### InCuTe2 (I-42d): pressure required for a target mean nearest-neighbour distance

The aim is the pressure that brings the mean nearest-neighbour distance of InCuTe2 (I-42d) to 2.604 Å, within 0.005 Å. Calculations with PBEsol in VASP answer this. Computations were restricted to 0, 1.5, 3 and 6 GPa.

The first run, at 0 GPa, gives 2.620 Å.

Because pressure usually brings the atoms closer together, a value that is too high calls for 1.5 GPa. This gives 2.595 Å.

No setting meets the tolerance. The target 2.604 Å lies between the results for the neighbouring settings 0 GPa and 1.5 GPa, and neither is close enough. The closest is 1.5 GPa, with 2.595 Å. Linear interpolation reaches the target at about 1.0 GPa.